Selection from crystals that contain yttrium on the basis of volume per atom

Which of 15 crystals that contain yttrium has a volume per atom of 25.26 Å³, within 0.60 Å³? Candidates are calculated one by one, using vdW-DF-cx in SIESTA. The following table gives the known mean atomic mass for every candidate.

| candidate | structure | mean atomic mass (u) |
|---|---|---|
| Y2O3 | Ia-3 | 45.16 |
| LaYI2O2 | Imma | 85.60 |
| Y2ScAlN4 | Cmmm | 38.22 |
| Y3TlC | Pm-3m | 96.62 |
| LaYAl2S6 | R32 | 47.41 |
| Y3GaN4 | R-3m | 49.06 |
| LaYAg2W4O16 | C2 | 59.79 |
| Y2In | P6_3/mmc | 97.54 |
| YNi2Ge2 | I4/mmm | 70.31 |
| CaY2Te2Se2 | P2/m | 90.15 |
| YAlO3 | P3m1 | 32.78 |
| YPb3 | Cu3Au type | 177.63 |
| YPbPTe | P4/mmm | 113.67 |
| La3YI4O4 | I4mm | 89.77 |
| LaYC2I2 | Cm | 84.27 |

Past results for crystals that contain yttrium suggest that a higher mean atomic mass mostly means a larger volume per atom, and this is used to guide the search.

The first candidate is YAlO3, with a volume per atom of 11.73 Å³.

This is below the target, so a crystal with a higher mean atomic mass was chosen next: YPbPTe, whose mean atomic mass is 113.67 u. It gives 28.17 Å³.

The last two results, joined by a straight line, point to a mean atomic mass of about 99.35 u. Y2In, with 97.54 u, is the closest remaining candidate and gives 27.45 Å³.

The straight line through the two latest results meets the target at a mean atomic mass of about 48.48 u. Among the remaining crystals Y3GaN4, with 49.06 u, is closest, and its result is 13.27 Å³.

From the last two results, a linear estimate puts the target at a mean atomic mass of roughly 90.05 u. Among those left, CaY2Te2Se2 is nearest with 90.15 u. It yielded 30.70 Å³.

From the last two results, a linear estimate puts the target at a mean atomic mass of roughly 77.33 u. Among those left, LaYC2I2 is nearest with 84.27 u. It yielded 25.79 Å³.

That matches the target of 25.26 Å³, so this is the crystal being looked for.